# Finding the biaxial strain in the (0001) plane that gives CoSn (P6/mmm) a chosen mean nearest-neighbour distance

For CoSn (P6/mmm), I searched for the biaxial strain in the (0001) plane that gives a mean nearest-neighbour distance of 2.587 Å within 0.001 Å, using calculations with PBEsol in VASP. Runs were possible only at 0, +1.2, +2.4 and +3.6 %, so I had to choose from these values.

I started at 0 % and got 2.576 Å. The value so far was too low. Since stretching a crystal usually moves its atoms apart, I moved to +1.2 %, which gave 2.581 Å.

Using the last two runs for a linear estimate, I expected the target at roughly +2.6 %. At +2.4 %, the closest setting I had, the result was 2.587 Å. Because this result is within the tolerance of the target, I did not need any further runs.

All of the runs from this section are summarised below in the order they were made.

```
strain (%)  mean nearest-neighbour distance (Å)
0                                         2.576
1.2                                       2.581
2.4                                       2.587
```